## What biaxial strain in the (010) plane gives Sb2Se3 (Pnma) the wanted mean nearest-neighbour distance

For Sb2Se3 (Pnma) I look for the biaxial strain in the (010) plane that brings the mean nearest-neighbour distance to 2.7205 Å, give or take 0.0006 Å, using SevenNet-0+D3(BJ) in SevenNet. My calculations are restricted to -3, -2, -1 and 0 %, so the answer has to come from those runs.

Run 1, at 0 %, gives 2.7133 Å.

With the first run at an end of the range and its value too low, only settings on one side remain. I tried −2 % and got 2.7209 Å.

The result matches the target of 2.7205 Å closely enough, so I end the search.

From interpolation between the runs, 2.7205 Å itself would fall at about −1.89 %.